This search targets a band gap of 1.407 eV (within 0.200 eV) among 14 crystals of three elements. I calculate candidates one by one with GLLB-SC in GPAW 26.7.0. For the crystal structures, I relied on a prior relaxation performed with PBE. I use the known mean atomic mass of the candidates, given below, to guide the search.

```
candidate  structure  mean atomic mass (u)
B4Sb3P         P-43m                    55
CaClF         P4/nmm                    32
Al2GaN3           Pm                    28
Hf3Si3N8        Imm2                    52
HfTiO4         P-4m2                    48
Al3InSb4        Amm2                    85
Al2GaN3       P6_3mc                    28
Al3As2P         P3m1                    44
K3Au3Sb2        R-3m                   119
GePbI4          C2/m                   131
In2SeS        Pmn2_1                    85
ScGaN2          R-3m                    36
ScGaO3           R32                    33
ZrHf3O8        P-4m2                    63
```

Earlier results for crystals of three elements show that those with a higher mean atomic mass mostly have a smaller band gap. I use this trend to guide the choice of the next candidate. A first calculation for ScGaN2 yields 3.235 eV. Too high. A crystal with a higher mean atomic mass comes next, namely B4Sb3P at 55 u, which gives 1.232 eV. This crystal matches the target of 1.407 eV within the tolerance, so it is the one I was looking for. The search took two runs.